The aim here is to find the thickness of a film with (100) faces for which InTlS2 (I4/mcm) has a minimum direct gap of 2.013 eV, within 0.030 eV, using HSE06@PBE calculations in GPAW 26.7.0. The crystal structures had been relaxed with r2SCAN before these calculations. Runs are limited to 3.9, 7.7, 11.6 and 15.5 Å, and no intermediate settings are available.

A first calculation is made at 3.9 Å and gives 2.133 eV. A value that is too high at the outermost setting leaves only one direction for the search. The next run therefore used 7.7 Å, and the value obtained was 1.996 eV. The deviation from the target is now within the tolerance. In all, two runs were made.